Candidates among crystals of two elements for a wanted Fermi velocity

The question was which of these 12 crystals of two elements has a Fermi velocity of 5.8 ×10⁵ m/s, give or take 0.1 ×10⁵ m/s. I ran the candidates one by one with SCAN in GPAW. I didn't relax the structures with the method used here. They had been relaxed with PBE+D3(BJ) beforehand.

Here are the candidates with their known mean atomic masses:

```
candidate  structure  mean atomic mass (u)
CoI2          P4/mmm                 104.2
NbS2             R3m                  52.3
TaS2       CdI2 type                  81.7
TiSe2      CdI2 type                  68.6
HfTe2      CdI2 type                 144.6
SnTe2      CdI2 type                 124.6
CuI2          P4/mmm                 105.8
WGe2          I4/mmm                 109.7
NbTe2      CdI2 type                 116.0
WAs2          I4/mmm                 111.2
TaS2             R3m                  81.7
TiTe2      CdI2 type                 101.0
```

The choice follows a trend seen for crystals of two elements: where the mean atomic mass is higher, the Fermi velocity is mostly higher too.

The first candidate was CoI2. Its Fermi velocity came out at 3.5 ×10⁵ m/s.

Too low. Next was SnTe2, with a higher mean atomic mass of 124.6 u. The result was 10.2 ×10⁵ m/s.

A straight line through the two latest results hits the target at a mean atomic mass of about 111.2 u. The best match left is WAs2, at 111.2 u, and it gave 5.8 ×10⁵ m/s.

This one fits, so I stopped here.